## Finding the biaxial strain in the (0001) plane that gives Sb (R-3m) a target volume per atom

I want the biaxial strain in the (0001) plane at which the volume per atom of Sb (R-3m) reaches 31.765 Å³, within 0.060 Å³. I calculate it with PBE+D3 in CP2K. I have no settings other than -2, -1, 0, +1 and +2 % to work with.

First run, at -2 %: 30.807 Å³.

I need to correct a value that is too low. Given that stretching a crystal usually gives it more volume, the setting to try is 0 %. It yields 31.402 Å³.

Drawing a straight line through the last two results, I expect the target at about +1.2 %. At +1 %, the nearest setting, the result is 31.725 Å³.

That meets the target of 31.765 Å³, and I end the search.